The task was to find, among 10 crystals of four elements, one whose longitudinal speed of sound was 8.141 km/s within 0.100 km/s. Candidates were calculated one at a time with PET-MAD-S 1.6+D3(BJ) in UPET.

Below is the mean atomic mass of each candidate, which was known before the search.

```
candidate   structure  mean atomic mass (u)
Al2InP2N         P3m1                    41
Zn3Si2GeN6       P31m                    34
Y2Sc2InN5        C2/m                    45
Ga3SbAsP         P3m1                    73
AlCuSeS            Cc                    50
YSc2Al3N6        P2/m                    29
Sc3AlIn2N6         Cm                    40
Al3GaP2N2      Cmc2_1                    30
AlIn2AsP2          Cm                    66
Zn2Cd4TeS5         C2                    72
```

Among crystals of four elements, earlier results had shown that the longitudinal speed of sound was mostly lower where the mean atomic mass was higher. We used this to pick candidates.

1. The longitudinal speed of sound of AlCuSeS, the first candidate, was 5.280 km/s.
2. This was too low, so the next candidate had a lower mean atomic mass: Al3GaP2N2, at 30 u. It gave 8.234 km/s.

With this result the crystal was identified, and the search was complete.